To find the biaxial strain in the (001) plane at which the volume per atom of SrRuO3 (Imma) is 12.266 Å³, within 0.020 Å³, I ran a series of calculations with PBE in the unnamed code. I should add that I can only run the calculations at -3, -2, -1 and 0 % and at nothing in between.

I started at 0 % and got 12.407 Å³. The value so far was too high, and since stretching a crystal usually gives it more volume, the next setting had to lie on the side that corrects this. I chose -1 %, which gave 12.262 Å³. Since this lies within the tolerance, the search was complete after two runs. Exactly 12.266 Å³ would lie at about -0.97 %, going by an interpolation between the runs.